**Finding the share of Sr replaced by Ba that gives SrAlSiH (P3m1) a wanted longitudinal speed of sound**

At which share of Sr replaced by Ba does the longitudinal speed of sound of SrAlSiH (P3m1) reach 5.729 km/s, within 0.050 km/s? We answer this with PBEsol calculations in Quantum ESPRESSO. Only the settings 0, 33.3, 66.7 and 100 % are available for runs.

The first run, at 33.3 %, gives 5.629 km/s. Too low. To learn which way to move, we run a second time at 100 % and get 5.245 km/s. Since the result got worse, the next run goes the other way, to 0 %, which gives 5.891 km/s. The target of 5.729 km/s lies between the results for 0 % and 33.3 %, yet both miss the tolerance. We therefore report 33.3 %, the closer one, with 5.629 km/s. Drawing a line between the two results, we would reach the target near 21 %.